### Locating the biaxial strain in the (010) plane at which Si2Ge2SnC (Imm2) attains a given density

The aim here is to find the biaxial strain in the (010) plane for which Si2Ge2SnC (Imm2) has a density of 4.79 g/cm³, within 0.02 g/cm³, using PBE calculations in VASP. Runs are limited to -2.4, -1.2, 0, +1.2 and +2.4 %, and no intermediate settings are available.

We begin at 0 %, which gives 4.69 g/cm³. Physically, stretching a crystal usually lowers its density. As the value so far is too low, the next run was made with -2.4 %, which yields 4.87 g/cm³. A straight line through the last two runs reaches the target at about -1.3 %. The nearest available setting is -1.2 %, which gives 4.78 g/cm³. This agrees with the target of 4.79 g/cm³ within the tolerance, and the search ends after three runs.